**Adjustment of the volume per atom of ZrWSe5 (I4mm) by variation of the pressure**

For ZrWSe5 (I4mm), the pressure is to be found at which the volume per atom comes to 39.54 Å³, with a tolerance of 0.70 Å³. The runs are done with PBE in VASP 6.6.1. No settings other than 0, 1.5, 3 and 6 GPa are accessible for the runs.

The first run is made at 0 GPa, and 41.32 Å³ is obtained. Because pressure lowers the volume per atom, a value that is too high indicates on which side the next setting should lie. The setting 1.5 GPa was taken and yielded 39.68 Å³. The result lies close enough to the target, and no further runs are needed. In total, two runs were made.